# Which of the crystals that contain zinc has the wanted effective hole mass

Our goal is a crystal with an effective hole mass of 0.16 mₑ, allowing 0.03 mₑ either way. There are 11 crystals that contain zinc to choose from, and each calculation, done with PBE+D3(BJ) in VASP 6.6.1, covers one of them. Before these calculations, the crystal structures had been relaxed with PBEsol.

Earlier calculations give the band gap for each candidate, as listed here.

| candidate | structure | band gap (eV) |
|---|---|---|
| MgZn2CdS4 | P3m1 | 1.92 |
| ZnHgS2O8 | Pm | 2.27 |
| Zn3Hg2SeS4 | R3m | 0.55 |
| MgZn3TeS3 | P3m1 | 0.41 |
| Zn5CdSe2S4 | Cm | 1.47 |
| MgZnO2 | Cm | 1.97 |
| Zn4TeSeS2 | P3m1 | 0.45 |
| ZnIn2Te4 | I-4 | 0.94 |
| Zn5Se4S | R3m | 1.41 |
| ZnCdTeSe | Pmm2 | 0.67 |
| MgZn2CdO4 | R3m | 0.57 |

To choose the next candidate, we use a trend from earlier results for crystals that contain zinc: where the band gap is larger, the effective hole mass is mostly larger too.

The first candidate is Zn5Se4S. Its effective hole mass comes out as 0.27 mₑ.

Since the result exceeds the target, the next candidate has a smaller band gap. This is ZnIn2Te4 (0.94 eV), which gives 0.19 mₑ.

This crystal meets the target, and we have found it after two runs.